We ask which of 12 crystals that contain tellurium has an effective hole mass of 0.151 mₑ, within 0.020 mₑ, and calculate the effective hole mass one candidate at a time with r2SCAN in VASP 6.6.1. The following table collects the minimum direct gap of the candidates, taken from earlier calculations.

| candidate | structure | minimum direct gap (eV) |
|---|---|---|
| Al2TeC | I-42d | 1.1 |
| Zn6Te2Se3S | P3m1 | 0.9 |
| MgZnCd3Te5 | R3m | 1.4 |
| KTeCN | Pbcm | 3.3 |
| ZnAg2SiTe4 | I-4 | 1.1 |
| Cd2Pb3Te3Se2 | Cm | 1.5 |
| SnPb2Te2Se | Imm2 | 0.4 |
| HgTe | P3_221 | 1.1 |
| TiRuTe | half-Heusler | 1.6 |
| ZnTe | P3m1 | 1.8 |
| Ca3SiTe | P-6m2 | 0.7 |
| Zn6Te5Se | P31m | 1.6 |

Earlier work on crystals that contain tellurium shows the effective hole mass mostly rising together with the minimum direct gap, so candidates with a larger minimum direct gap are expected to have a larger effective hole mass. For Al2TeC, the first candidate, we obtain an effective hole mass of 0.412 mₑ. Too high. The next candidate, Ca3SiTe, has a smaller minimum direct gap (0.7 eV) and yields 0.157 mₑ. The search therefore ends with this crystal after two runs.